## Searching crystals that contain sodium for a target formation energy

Which of 12 crystals that contain sodium has a formation energy of -2.27 eV/atom, within 0.07 eV/atom? The formation energy is calculated with r2SCAN in VASP, one candidate at a time. Table: volume per atom for each candidate, taken from earlier calculations.

| candidate | volume per atom (Å³) |
|---|---|
| Na2MoO3 (C2/m) | 11.1 |
| NaSrNbBiO6 (F-43m) | 14.3 |
| NaLiLa2Hf4O12 (P1) | 13.0 |
| NaAgSe (I4/mmm) | 31.3 |
| NaNi4Sb12 (Im-3) | 23.2 |
| NaRu2BiO6 (P4/mmm) | 11.9 |
| NaFeO2 (R-3m) | 10.5 |
| Na3CaYSe4 (P-43m) | 30.7 |
| K2NaSb (P6_3mc) | 38.9 |
| Na2HgO2 (I4/mmm) | 15.2 |
| K3NaIn4Te8 (P422) | 34.4 |
| NaTaSO2 (P4/mmm) | 15.3 |

Earlier results for crystals that contain sodium show that those with a larger volume per atom mostly have a higher formation energy. This guides the choice of the next candidate.

1. We start with NaLiLa2Hf4O12 and obtain -3.63 eV/atom.
2. This is too low, so the next candidate has a larger volume per atom: Na3CaYSe4, at 30.7 Å³. It gives -1.50 eV/atom.
3. A straight line through the last two results puts the target at a volume per atom of about 24.3 Å³. Of the remaining candidates, NaNi4Sb12 comes nearest, at 23.2 Å³, and gives -0.17 eV/atom.
4. Against the rule of thumb, NaNi4Sb12 moved the value away from the target. The volume per atom alone does not decide the outcome. Since the value is above the target, I choose NaSrNbBiO6, whose volume per atom is smaller at 14.3 Å³. Its result is -2.29 eV/atom.

This is the crystal sought. It was found after four runs.